Target: an effective hole mass of 0.68 mₑ (tolerance 0.05 mₑ) among 11 crystals that contain silicon. I run PBE in CP2K 2026.2 on one candidate after another. Before these calculations I had relaxed all crystal structures with PBEsol. Table of band gap for the candidates, taken from earlier calculations:

```
candidate      structure  band gap (eV)
ZrSi3O8             P3m1           4.73
HfSi2GeO8          I-4m2           1.49
HfSiGeSnO8          Imm2           1.87
ZrHfTiSiO8          Imm2           2.29
HfNiSi      half-Heusler           0.74
Si3CO8                C2           6.35
SiS2              P6_222           1.90
Si3GeO8               C2           4.85
MgZn3Si4N8            P1           3.52
ScInSi2O7             C2           3.67
HfTiSi2O8           Imm2           1.83
```

Earlier results for crystals that contain silicon show that those with a larger band gap mostly have a larger effective hole mass. I use this to choose the next candidate. The first crystal I calculate is SiS2, with an effective hole mass of 0.94 mₑ. Above target, so I go to HfNiSi, with a smaller band gap of 0.74 eV, and get 0.68 mₑ. This crystal meets the target of 0.68 mₑ, and the search is over.